How the volume per atom of ScS (rock salt) depends on biaxial strain in the (110) plane

I ran r2SCAN in GPAW 26.7.0 to find the biaxial strain in the (110) plane at which ScS (rock salt) reaches a volume per atom of 17.77 Å³. The tolerance was 0.03 Å³. I can only run it at -1.5, 0, +0.75 and +1.5 %.

At -1.5 %, the first result is 17.36 Å³. Right now the value is too low. Since stretching a crystal usually gives it more volume, I moved to 0 %. The value there is 17.68 Å³. From the last two runs, a linear estimate gives about +0.42 %. The closest available choice is +0.75 %. The result there is 17.84 Å³. The search ends without a match. The results for 0 % and +0.75 % bracket 17.77 Å³, and there is no setting between these two. Still, neither is close enough. I would report +0.75 %, which gives 17.84 Å³ and is the closer of the two. A linear estimate puts the crossing at about +0.42 %.